One candidate at a time, r2SCAN calculations in the unnamed code give the minimum direct gap of 11 crystals of space group C2/c until one reaches 6.218 eV, within 0.100 eV. For each candidate, earlier calculations have already given the volume per atom:

| candidate | volume per atom (Å³) |
|---|---|
| NaMgAlSe3 | 24.5 |
| NaMgAlO3 | 11.3 |
| CO2 | 6.9 |
| Sr3Si2Sb4 | 32.9 |
| Ge3TeSe2 | 23.9 |
| NaMgAlS3 | 21.1 |
| NaMgGaO3 | 11.6 |
| Nb2S5 | 23.0 |
| VAg3O4 | 14.4 |
| YBiO4 | 13.2 |
| InAuS3 | 22.2 |

In earlier results on crystals of space group C2/c, volumes per atom and minimum direct gaps mostly move in opposite directions: a larger volume per atom, a smaller minimum direct gap. That guides the choice.

To begin, VAg3O4 was calculated. It gives 1.476 eV. The last result is below the target, so the search moves to a smaller volume per atom. CO2, with 6.9 Å³, gives 6.260 eV. That matches 6.218 eV within the tolerance, so this is the crystal.